## Choosing the biaxial strain in the (0001) plane for a set band gap in MoTeS (R3m)

This search looks for the biaxial strain in the (0001) plane that gives MoTeS (R3m) a band gap of 0.323 eV ± 0.040 eV. The runs are made with PBE+rVV10L in VASP 6.6.1. Results can be obtained at -3, -1.5, 0, +1.5 and +3 % only.

The search starts at -1.5 %. The result is 0.553 eV.

The result is too high, and one run cannot show the direction. So the next run is at +1.5 %, which gives 0.438 eV.

A linear estimate from the last two runs puts the target at about +4.5 %. The closest setting on offer is +3 %. It gives 0.225 eV.

No setting meets the target. The target 0.323 eV falls between the results for +1.5 % and +3 %, which are neighbours. Both miss the tolerance. The nearer one is +3 %, at 0.225 eV. Linear interpolation gives about +2.3 %.